At which biaxial strain in the (001) plane does the strain normal to the plane of Ta (bcc) come to 2.357 %, within a tolerance of 0.200 %? To answer this, a series of spline MEAM calculations was run in LAMMPS. Calculations are available only at -2, -1, +1 and +2 %, so the answer can be given only in terms of these settings.

The search begins at +1 %, where the calculation yields −1.197 %. The present value is too low. Given that a crystal that is stretched in a plane usually gets thinner across it, the appropriate step is towards −1 %, and the run at that setting returned 1.167 %.

From a straight line through the last two results, the target should be reached at about −2.0 %, and the run at the nearest available setting, −2 %, yields 2.326 %. With this value inside the tolerance, the search is complete, having taken three runs in total.